## The strain along [001] under uniaxial stress at which HfVMn (Imma) reaches a target mean nearest-neighbour distance

Which strain along [001] under uniaxial stress yields a mean nearest-neighbour distance of 2.6202 Å (within 0.0020 Å) for HfVMn (Imma)? We answer with PET-OMat-S calculations in UPET. Only -2, -1, 0, +1 and +2 % are available as settings for the runs.

We start at 0 % and obtain 2.6435 Å. We know that stretching a crystal usually moves its atoms apart. With the current value too high, this points to -2 %, which yields 2.6189 Å. This matches the target 2.6202 Å within the tolerance, so no further run is needed. The search uses two runs.